Goal: among 14 crystals that contain carbon, find one with a density of 6.465 g/cm³ (tolerance 0.300 g/cm³). Each candidate is calculated separately in MACE 0.3.16 at the MACE-MPA-0 level.

Known mean atomic masses of the candidates:

| candidate | structure | mean atomic mass (u) |
|---|---|---|
| Mg2Fe3Co3C2 | P-4m2 | 41.7 |
| BaMgC2O6 | R-3c | 28.2 |
| Ta2Nb4C3N3 | Pm | 67.6 |
| LaScB6C6 | R3m | 22.9 |
| Mn3AlC | Pm-3m | 40.8 |
| Si6GeC5 | P31m | 25.1 |
| ZrHfC2 | P4/nmm | 73.4 |
| Nb2CN | Pmm2 | 53.0 |
| HfTa3P2C2 | P3m1 | 100.9 |
| Li6CS | P-6m2 | 10.7 |
| TiSiC2 | P3m1 | 25.0 |
| ScZnAuC2 | P-4m2 | 66.3 |
| TiAl2W3C2 | P-6m2 | 84.7 |
| ZrHf3C4 | Cmmm | 84.3 |

Guide for the choice: in earlier results for crystals that contain carbon, mean atomic mass and density mostly rise together.

Beginning with LaScB6C6 gives 3.962 g/cm³.

To bring the value up, Mg2Fe3Co3C2 is chosen (mean atomic mass 41.7 u, higher). Result: 6.268 g/cm³.

It meets the target of 6.465 g/cm³. This is the crystal sought.